Here we search 10 crystals of space group R3m for one whose band gap comes to 0.473 eV within 0.050 eV. Calculations with LDA in PySCF are run for one candidate at a time. Before these calculations, the structures had been relaxed with another method, PBEsol.

To guide the search, we can use the mean atomic mass of each candidate, which is already known and given in the table.

| candidate | mean atomic mass (u) |
|---|---|
| SiGe2Pb | 95 |
| ZrSiC2 | 36 |
| Zr2Si3GeN8 | 32 |
| AlBAs2 | 47 |
| AlGaSbP | 62 |
| Si3Sn | 51 |
| GeSn3S4 | 70 |
| Cs4SnTeS3 | 97 |
| Hg2SeS | 128 |
| CdHgTeS | 118 |

For crystals of space group R3m, earlier results show that the mean atomic mass and the band gap mostly move in opposite directions, so that a higher mean atomic mass goes with a smaller band gap. We used this trend to pick the next candidate.

The calculation for Si3Sn, the first candidate, gives 0.151 eV.

That lies below the target, so we move to ZrSiC2, which has a lower mean atomic mass of 36 u. The calculation gives 0.912 eV.

The last two results define a straight line, which meets the target at a mean atomic mass of about 45 u. Of the remaining candidates, AlBAs2 with 47 u is nearest to this, and it gives 0.406 eV.

After three runs, the search ends without a match. The results so far and the rule that guided the search indicate that the crystal we want should have a mean atomic mass between 36 u and 47 u. None of the candidates left untried falls in that range, however. The closest result came from AlBAs2, at 0.406 eV.